Exercise: at which biaxial strain in the (0001) plane does the volume per atom of Cu3Sn (P6_3/mmc) reach 13.09 Å³, within 0.02 Å³? We answer this with calculations using LDA in GPAW 26.7.0. Calculations are available only at -3, -2, -1 and 0 %.

First, a run at 0 %. This gives 13.38 Å³. We have a value that is too high. It is known that stretching a crystal usually gives it more volume. This points to -2 % as the next setting. That run gives 13.10 Å³. This value is close enough to the target of 13.09 Å³. The search stops here.